This section determines the biaxial strain in the (0001) plane for which RhMo (R-3m) has a volume per atom of 14.69 Å³, with a tolerance of 0.03 Å³. The calculations were done with SIESTA 5.4.2 at the PBE level. Permitted settings for the runs: -1, 0, +1 and +2 %.

A first calculation at 0 % yields 14.90 Å³. The current result is too high. Since stretching a crystal usually gives it more volume, the next run uses −1 %, on the side this indicates. It gives 14.69 Å³. The deviation from the target is within the tolerance, which ends the search.